# Al2NiAg (R3m): finding the biaxial strain in the (0001) plane for a given volume per atom

We seek the biaxial strain in the (0001) plane at which Al2NiAg (R3m) has a volume per atom of 14.507 Å³ (tolerance 0.060 Å³). The volume per atom is calculated with PBE, using Quantum ESPRESSO. We may carry out runs at -3, -1.5, 0, +1.5 and +3 % and at no intermediate or additional settings.

A first calculation at 0 % yields 15.086 Å³. The value so far is too high. Since stretching a crystal usually gives it more volume, the next setting to try is -3 %, which gives 14.477 Å³.

Result: -3 % gives 14.477 Å³, which meets the target. Two runs were needed in all. By interpolation, the setting for exactly 14.507 Å³ is about -2.85 %.